## Adjustment of biaxial strain in the (001) plane to set the density of states near the Fermi level of Ir (fcc)

At what biaxial strain in the (001) plane does the density of states near the Fermi level of Ir (fcc) equal 0.860 states/eV per atom to within 0.003 states/eV per atom? This is determined by PBEsol calculations in the unnamed code. Calculations are available only at the following settings: -3, -1.5, 0, +1.5 and +3 %.

Run 1: at 0 %, result 0.888 states/eV per atom. Since the result lies above the target and one run fixes no direction, a further run is made at +3 %. It yields 0.967 states/eV per atom. The linear estimate based on the last two runs is -1.1 %. At -1.5 %, the nearest setting available, the result is 0.867 states/eV per atom. The last step moved in the right direction but not far enough, so the next run is at -3 %, further on. It gives 0.859 states/eV per atom. With this result the target of 0.860 states/eV per atom is reached within the tolerance, and the search stops.